The task was to identify which of 14 crystals of two elements has an effective hole mass of 1.7 mₑ within 0.1 mₑ. The effective hole mass was computed successively for individual candidates with mBJ in VASP. All structures used here were relaxed beforehand with PBE. The band gap of each candidate, known from earlier calculations, is listed in the following table.

```
candidate    structure  band gap (eV)
GeSe               R3m           0.67
AlSb       zinc blende           1.77
SbF3             Fm-3m           4.49
SnO2            rutile           2.48
YF3              Fm-3m           6.80
GeTe               R3m           0.69
Si3Sn               P3           0.91
VF2             rutile           3.71
Si3C                P3           1.01
TiO2            rutile           2.66
Si3Ge               P3           1.09
Y2O3             P-3m1           5.49
ZrO2          fluorite           4.43
TiO2              Pbcn           3.39
```

Earlier results for crystals of two elements show that those with a larger band gap mostly have a larger effective hole mass. This trend was used to guide the choice among the candidates.

For AlSb, the first candidate, the calculation yields 0.2 mₑ.

The value lies below the target. The next candidate, VF2, has a larger band gap of 3.71 eV and gives 4.4 mₑ.

Fitting a straight line to the last two points, the target corresponds to a band gap near 2.46 eV. SnO2, at 2.48 eV, is the nearest candidate left and yields 1.7 mₑ.

This agrees with the target of 1.7 mₑ within the tolerance, so this crystal is the one sought, identified after three runs.